Which of 12 crystals that contain nitrogen has an effective electron mass of 0.90 mₑ, within 0.01 mₑ? Candidates are calculated one at a time with PBE+D3(BJ) using VASP. The structures used here come from an earlier relaxation with PBEsol. Earlier calculations give the band gap for every candidate. They are listed here.

```
candidate,structure,band gap (eV)
CaLi4N2,I4_1/amd,1.41
NaLiH4N2,Fdd2,2.29
SiGe4SnN8,Pm,1.91
Si3N4,I-43d,4.10
Al4N3F3,C2,3.03
Al6GaBN8,F-43m,3.22
SiGe5N8,I-4,2.14
Mg2SiSnN4,I-4,2.16
AlBPN,Pmc2_1,0.73
AlGaInN3,Cm,1.30
Ge3N4,P31c,2.28
CsCSN,Pnma,4.25
```

Candidates are chosen with one trend in mind. In earlier results for crystals that contain nitrogen, those with a larger band gap mostly show a larger effective electron mass.

For Ge3N4, the first candidate, the effective electron mass is 0.26 mₑ.

This lies below the target. Next is CsCSN, whose band gap is larger, at 4.25 eV. Its result is 0.90 mₑ.

The search is complete after two runs. This crystal meets the target.